The strain normal to the plane of K5AgS3 (P-62m) should reach 0.20 % within 0.04 %. The biaxial strain in the (0001) plane is varied to find the point. Method: MACE-MPA-0, program: MACE 0.3.16. The available settings are -3, -1.5, +1.5 and +3 %. No others can be run.

The first run is at +1.5 %. It gives −0.21 %. The value so far is too low. It is known that a crystal that is stretched in a plane usually gets thinner across it. So the next setting is −3 %. It gives 0.48 %.

Drawing a straight line through the two latest runs points to about −1.2 %. So the next run is at −1.5 %, which gives 0.23 %. The value is within the tolerance. The target was 0.20 %. Runs made: three runs.